For TiSiO4 (F-43m), the biaxial strain in the (001) plane is changed until the volume per atom is 20.576 Å³, within 0.010 Å³. All runs are done with LDA+U in SIESTA. Only the values -1.5, -0.75, 0, +0.75 and +1.5 % can be sampled in the calculations.

The starting point is +1.5 %. It gives 20.700 Å³. The last value was too high. It is known that stretching a crystal usually gives it more volume. This points to 0 % as the next setting. The run gave 20.575 Å³. This value is close enough to the target. The search is complete after two runs.